The task is to find the strain along [100] under uniaxial stress at which the minimum direct gap of Ta2O5 (C2/c) reaches 3.19 eV, within 0.01 eV. We answer it with PBEsol calculations in VASP 6.6.1. Here the available settings are 0, +0.75, +1.5 and +2.25 %, and results exist for no others.

The first run, at +0.75 %, gives 3.24 eV. This is too high, and with a single run it is not clear which way to go, so a second run is made at +2.25 %. It gives 3.14 eV.

A linear estimate based on the last two runs gives about +1.50 %. The nearest possible setting, +1.5 %, yields 3.19 eV. The result agrees with 3.19 eV to within the tolerance, and no further runs are needed.